This search covers 12 crystals of two elements. The target is a density of 14.34 g/cm³, within 0.30 g/cm³. PBE calculations in VASP are run for one candidate at a time. Below, the candidates are listed with their known mean atomic mass.

```
candidate	mean atomic mass (u)
AlH7 (Pm-3m)	4
Al3H (Cu3Au type)	20
Ta3Ga (Cu3Au type)	153
Be2Pt (I4/mcm)	71
ZrS2 (P4_2/mnm)	52
Zr4Cl (R-3m)	80
NaAl2 (P-6m2)	26
InB3 (I4/mmm)	37
AuBr6 (P6/mmm)	97
SbS (Cmcm)	77
Sc3H2 (Cmmm)	27
ScF (P4/nmm)	32
```

Earlier results for crystals of two elements show that those with a higher mean atomic mass mostly have a higher density. This trend guides the choice of candidates. We start with AlH7. The calculation gives 0.54 g/cm³. The target is higher than this result. A candidate with a higher mean atomic mass is therefore chosen. AuBr6, at 97 u, gives 4.08 g/cm³. The value is below the target. The next candidate needs a higher mean atomic mass. Ta3Ga has 153 u and gives 14.50 g/cm³. This is the crystal that was looked for. No further candidates need to be checked.